## Search among crystals of two elements by density

Which of 9 crystals of two elements has a density of 3.164 g/cm³, within 0.600 g/cm³, is determined by calculating the density for one candidate at a time with SevenNet-l3i5 in SevenNet.

Known values of mean atomic mass for all candidates are given in the following table.

```json
[
  {"candidate": "Li3P", "structure": "Fm-3m", "mean atomic mass (u)": 12.95},
  {"candidate": "W5Mo", "structure": "Cmmm", "mean atomic mass (u)": 169.19},
  {"candidate": "Si7Ge5", "structure": "P3m1", "mean atomic mass (u)": 46.65},
  {"candidate": "TiAl3", "structure": "Imm2", "mean atomic mass (u)": 32.20},
  {"candidate": "Fe5Pd", "structure": "P-6m2", "mean atomic mass (u)": 64.27},
  {"candidate": "TbAs", "structure": "rock salt", "mean atomic mass (u)": 116.93},
  {"candidate": "SiO2", "structure": "P2_13", "mean atomic mass (u)": 20.03},
  {"candidate": "InSb", "structure": "rock salt", "mean atomic mass (u)": 118.29},
  {"candidate": "NiPt4", "structure": "I4/m", "mean atomic mass (u)": 167.80}
]
```

A trend is known from earlier results for crystals of two elements: a higher mean atomic mass mostly goes with a higher density. It is applied here to guide the choice. For W5Mo, the first candidate, a density of 17.389 g/cm³ is obtained. A lower mean atomic mass is sought because the last value is too high. The candidate TiAl3 (32.20 u) is taken and gives 3.287 g/cm³. The crystal sought is thereby found, and no further candidates are examined.